Using r2SCAN in the unnamed plane-wave code, we look for the biaxial strain in its plane that brings the ionisation energy of Bi2Te3 (single layer) to 5.68 eV, within 0.01 eV. We can run calculations at 0, +0.75, +1.5 and +2.25 % and at no other settings.

A first calculation at 0 % yields 5.64 eV. The first run used the setting at one end of the range, and its value came out too low. That leaves only the settings on one side, so +1.5 % is tried next. It gives 5.72 eV.

The linear estimate based on the last two results is about +0.75 %, so the next run is at +0.75 %, the nearest available setting. It gives 5.68 eV. That is close enough to the target of 5.68 eV, and the search stops after three runs.